### Looking for the right band gap among crystals of space group C2

Goal: find, among 13 crystals of space group C2, a crystal with a band gap of 2.811 eV, within 0.200 eV. We run LDA in GPAW 26.7.0 on one candidate at a time.

The table below gives the mean atomic mass for all candidates, known in advance.

```
candidate      mean atomic mass (u)
TiSi2O6                        22.2
ScSbTe3                       109.9
Hf2SiGe3N8                     51.1
SnPbSeS                       109.2
In2Au2Se3S                    111.6
ZrHf2Si2SnO12                  45.3
HfTiSi3Ge                      63.9
V2CdHgO7                       47.9
ZrSi2O6                        27.0
SiO2                           20.0
Ca2MgCdSi4O12                  26.1
Al2Ga4As3P3                    54.2
HfSi2O6                        36.7
```

So to pick the next candidate, we lean on what earlier results show for crystals of space group C2: those with a higher mean atomic mass mostly have a smaller band gap. Our first calculation is for SiO2, and it gives 5.681 eV. Too high. Next is HfTiSi3Ge, whose mean atomic mass is higher at 63.9 u, and it gives 0.000 eV. A straight line through the last two results puts the target at a mean atomic mass of about 42.2 u. The closest remaining candidate is ZrHf2Si2SnO12, at 45.3 u, and it gives 3.765 eV. A linear estimate from the last two runs points to a mean atomic mass of around 50.0 u. So next is Hf2SiGe3N8, at 51.1 u, and the result is 2.933 eV. That's within the tolerance of the target, so we have found our crystal.